The share of Ni replaced by Co giving a maximum atomic spin moment of 2.924 μB ± 0.008 μB for FeNi3Pt4 (P-4m2) is sought. Runs are made with PBE in VASP 6.6.1. Runs are possible only at the following settings: 0, 16.7, 66.7, 83.3 and 100 %.

At 83.3 %, 2.898 μB is obtained. Below target. To learn the direction, 16.7 % is tried next: 2.994 μB. The last two runs, joined by a straight line, put the target near 65 %. At 66.7 %, the nearest available setting, 2.927 μB is obtained. This meets the target of 2.924 μB within the tolerance. No further runs were made.

The table below lists each run described above, in the sequence in which it was made.

| share replaced (%) | max. spin moment of an atom (μB) |
|---|---|
| 83.3 | 2.898 |
| 16.7 | 2.994 |
| 66.7 | 2.927 |